**Tuning the lattice parameter c of SrHfO3 (I4/mcm) through the share of Hf replaced by Zr**

The lattice parameter c of SrHfO3 (I4/mcm) is to be brought to 8.3382 Å, within 0.0060 Å, by choice of the share of Hf replaced by Zr. Runs at several settings are calculated with MACE-MPA-0+D3(BJ) in MACE. The runs are restricted to 0, 25, 50, 75 and 100 %.

First, 75 % is tried. This gives 8.3907 Å. Too high a value is found, but one run does not show the direction. A second run at 25 % gives 8.3341 Å. The target of 8.3382 Å is reached within the tolerance. No further settings were tried. About 28.6 % is obtained by interpolation as the setting for exactly 8.3382 Å.